### Finding the biaxial strain in the (110) plane that sets the volume per atom of TiAg (P4/nmm)

At which biaxial strain in the (110) plane does the volume per atom of TiAg (P4/nmm) reach 17.51 Å³, within 0.01 Å³? MACE-MPA-0 calculations in MACE are used to find out. Runs are available only at -0.8, 0, +0.8 and +1.6 %.

At +1.6 %, the starting point, the result is 17.73 Å³. Because stretching a crystal usually gives it more volume, a value that is too high calls for a move toward +0.8 %. That run gives 17.67 Å³.

A linear estimate from the last two runs puts the target near −1.33 %. The closest setting available is −0.8 %, and it yields 17.52 Å³. The search is complete after three runs, since this value is within the tolerance.